We seek, among 13 crystals of space group Cm, a crystal whose longitudinal speed of sound equals 6.6 km/s to within 0.2 km/s. Each candidate is computed in turn with PET-OMat-S in UPET 0.3.1. Earlier calculations give the mean nearest-neighbour distance of each candidate, as listed below.

\begin{tabular}{lr}
\hline
candidate & mean nearest-neighbour distance (Å) \\
\hline
Cd5PbS6 & 2.586 \\
In4AuSb5 & 2.799 \\
TaVAl2O8 & 1.825 \\
NiPt3W & 2.677 \\
Si6GeSnC4 & 2.012 \\
ZnCdHg4S6 & 2.491 \\
In8CdHgSb8Se2 & 2.803 \\
CoCu4Ag & 2.559 \\
FeCoNi4Pt3 & 2.556 \\
Nb4C4N & 2.168 \\
Si8Ge3Sn & 2.398 \\
Zr2HfTiN4 & 2.223 \\
Zr2Hf3C4N & 2.306 \\
\hline
\end{tabular}

Within crystals of space group Cm, previous results link a larger mean nearest-neighbour distance mostly to a lower longitudinal speed of sound. The next candidate is chosen with this in mind.

Starting with FeCoNi4Pt3 yields 4.2 km/s. Since the value is too low, Nb4C4N is tried next, having a smaller mean nearest-neighbour distance of 2.168 Å. It yields 8.0 km/s. A straight line through the last two results puts the target at a mean nearest-neighbour distance of about 2.311 Å. Closest among those left is Zr2Hf3C4N (2.306 Å), which gives 6.7 km/s. This identifies the crystal sought, which concludes the search.